### Minimum direct gap of Cd3TeO6 (P2_1/c) as a function of biaxial strain in the (001) plane

The goal is a minimum direct gap of 0.52 eV for Cd3TeO6 (P2_1/c), within 0.01 eV. The setting varied is the biaxial strain in the (001) plane. Calculations use RPBE in GPAW 26.7.0. Structure relaxation was done in a separate step with PBEsol. Only the settings -1, 0, +1 and +2 % are available for runs.

Run one uses 0 %. It yields 0.69 eV. This value is too high. A single run does not show which direction lowers it. A second run is therefore made at +1 %. It gives 0.60 eV.

The last two results define a straight line. This line meets the target at about +1.9 %. The next run uses the nearest setting, +2 %, and gives 0.52 eV. This meets the tolerance. The workflow ends the search.

The table that follows gives all runs in the sequence in which they were carried out.

| strain (%) | minimum direct gap (eV) |
|---|---|
| 0 | 0.69 |
| 1 | 0.60 |
| 2 | 0.52 |